# Selecting among films with (100) faces that contain arsenic by ionisation energy

Using HSE06 in VASP, the ionisation energy was computed candidate by candidate to find, among 10 films with (100) faces that contain arsenic, one at 5.298 eV within 0.060 eV. Prior to these calculations, the structures were relaxed with PBEsol. Values of the band gap from earlier calculations were available for all candidates and are given below.

```json
[
  {"candidate": "Al5As4P(100)", "crystal structure": "I-4m2", "film": "4.0 Å", "band gap (eV)": 2.68},
  {"candidate": "Al5Sb3As2(100)", "crystal structure": "I-4m2", "film": "4.2 Å", "band gap (eV)": 1.98},
  {"candidate": "Ga5Sb3AsN(100)", "crystal structure": "–", "film": "8 Å, N at the surface", "band gap (eV)": 1.38},
  {"candidate": "Ga4InAs5(100)", "crystal structure": "I-4", "film": "18.2 Å", "band gap (eV)": 1.43},
  {"candidate": "Al6SbAsP4(100)", "crystal structure": "–", "film": "8 Å, Sb at the surface", "band gap (eV)": 1.92},
  {"candidate": "LiBeAs(100)", "crystal structure": "P4/nmm", "film": "7.5 Å", "band gap (eV)": 1.94},
  {"candidate": "Al4GaAs5(100)", "crystal structure": "I-4", "film": "18.0 Å", "band gap (eV)": 1.23},
  {"candidate": "Al6AsP4N(100)", "crystal structure": "–", "film": "8 Å, N at the surface", "band gap (eV)": 2.10},
  {"candidate": "GaIn2As3(100)", "crystal structure": "I-4m2", "film": "8.4 Å", "band gap (eV)": 1.56},
  {"candidate": "BaCdAsF(100)", "crystal structure": "P4/nmm", "film": "8.8 Å", "band gap (eV)": 1.62}
]
```

Previous results on films with (100) faces that contain arsenic showed the band gap and the ionisation energy mostly rising together, those with a larger band gap having a higher ionisation energy. This guided the search.

We began with Al5As4P(100), which gave 6.124 eV. The value lay above the target, and the search moved to a smaller band gap. The candidate Al6AsP4N(100), with a band gap of 2.10 eV, gave 5.769 eV. A linear estimate from the last two results indicated a band gap of about 1.33 eV. The nearest remaining candidate, Ga5Sb3AsN(100) (1.38 eV), yielded 5.110 eV. This result was too low, so a crystal with a larger band gap was taken next: GaIn2As3(100), with 1.56 eV, gave 5.257 eV. The search among crystals ended here, as this candidate matched the target within the tolerance.